Effective hole mass among crystals that contain sulfur

Out of 13 crystals that contain sulfur, which one has an effective hole mass of 0.539 mₑ (within 0.020 mₑ)? To find out, we calculated the effective hole mass for the candidates one after the other, using r2SCAN in the unnamed plane-wave code.

We start from the minimum direct gaps of the candidates, which were calculated before:

| candidate | structure | minimum direct gap (eV) |
|---|---|---|
| CdS | zinc blende | 1.5 |
| MgZn4SeS4 | R3m | 2.2 |
| In2Ag2SeS3 | C2 | 0.7 |
| ZnBe3SeS3 | R3m | 3.3 |
| La4TeSO4 | Cmmm | 2.9 |
| Ga2Cu2Te3S | C2 | 0.8 |
| NaLuSeS | I4_1md | 2.3 |
| MgNb2S4 | Pnnm | 1.1 |
| Cd6Te3SeS2 | P31m | 0.5 |
| Zn3CdSe2S2 | R3m | 1.8 |
| AuBS2 | P3m1 | 1.0 |
| Rb4Ni3Pd3S8 | C2 | 1.2 |
| GaInS3 | P6_3/mmc | 0.3 |

For crystals that contain sulfur, a larger minimum direct gap usually goes along with a larger effective hole mass, based on earlier results. This helped us choose the next candidate. The first candidate is CdS, and its effective hole mass comes out as 0.351 mₑ. The result is too low. Zn3CdSe2S2, with a minimum direct gap of 1.8 eV, is a candidate with a larger minimum direct gap, and it gives 0.331 mₑ. With Zn3CdSe2S2 the value moved the wrong way, even though the rule of thumb said otherwise. The minimum direct gap alone does not settle it, so we went on. Since the value falls short, a candidate with a larger minimum direct gap comes next. That is MgZn4SeS4 (2.2 eV), which gives 0.457 mₑ. The linear estimate from the last two results is a minimum direct gap of about 2.5 eV. We chose NaLuSeS, the nearest of those left at 2.3 eV, and got 0.539 mₑ. This crystal fits the target of 0.539 mₑ, and the search ends after four runs.